Matching a wanted density within a set of crystals of space group P6/mmm

This search looks among 11 crystals of space group P6/mmm for one with a density of 11.0 g/cm³, within 0.2 g/cm³. Candidates are calculated one by one with PBE in VASP.

The mean atomic mass is known for all candidates. It is listed below.

```
candidate  mean atomic mass (u)
Hg                        200.6
SrAg5                     104.5
EuAg5                     115.2
SrCu5                      67.6
ZrAl2                      48.4
HfBe5                      37.3
SrAu5                     178.7
HfAl2Co3                   68.2
ScCo3B2                    40.6
LaRu3Pb2                  142.8
LaRu3Sn2                  113.3
```

Earlier results for crystals of space group P6/mmm show a trend. Those with a higher mean atomic mass mostly have a higher density. We use this to guide the choice.

We start with HfBe5, which gives 6.1 g/cm³. The value falls short of the target. LaRu3Pb2, whose mean atomic mass is higher at 142.8 u, is calculated next. It gives 11.0 g/cm³. The result is close enough to the target of 11.0 g/cm³. This crystal is the answer, found after two runs.